**Tuning the Debye temperature of CoSn (P6/mmm) by varying the share of Co replaced by Ir**

Goal: the share of Co replaced by Ir at which CoSn (P6/mmm) has a Debye temperature of 405.9 K, within 4.0 K. Calculations with HSE06 in the unnamed plane-wave code. Runs are possible only at 0, 33.3, 66.7 and 100 %.

Beginning at 33.3 %: 362.0 K. The value is below target. One run does not show which way to go, so 100 % is tried next, giving 321.6 K. Away from the target. Switching to the other side, 0 % gives 405.2 K. The target of 405.9 K is met within tolerance, so the search stops here.

The table lists each run in sequence.

| share replaced (%) | elastic Debye temperature (K) |
|---|---|
| 33.3 | 362.0 |
| 100 | 321.6 |
| 0 | 405.2 |